The aim is to find the biaxial strain in the (111) plane at which the volume per atom of SrH2 (fluorite) reaches 16.2 Å³, within 0.1 Å³. This is determined with PBEsol calculations in Quantum ESPRESSO. Runs are available at -2.4, -1.2, 0, +1.2 and +2.4 % and at no intermediate or further settings.

Starting at -1.2 %, the calculated value is 15.9 Å³. The result so far is too low. Since stretching a crystal usually gives it more volume, the next run used 0 %, which gave 16.2 Å³. This is within the tolerance, so the search ends after two runs.